Share of Te replaced by Se needed for a target volume per atom of GeTe (R3m)

Which share of Te replaced by Se brings the volume per atom of GeTe (R3m) to 28.649 Å³, within 0.300 Å³? Calculations with MACE-MPA-0, done in MACE 0.3.16, settle this. The choice of setting is limited to 0, 25, 50, 75 and 100 %.

Run 1 is at 50 %. It gives 26.152 Å³.

Too low. With one run, the way to go is unclear. The second run, at 25 %, gives 27.331 Å³.

Not far enough yet. Going further, to 0 %, gives 28.589 Å³.

This matches 28.649 Å³ within the tolerance. The search stops after three runs.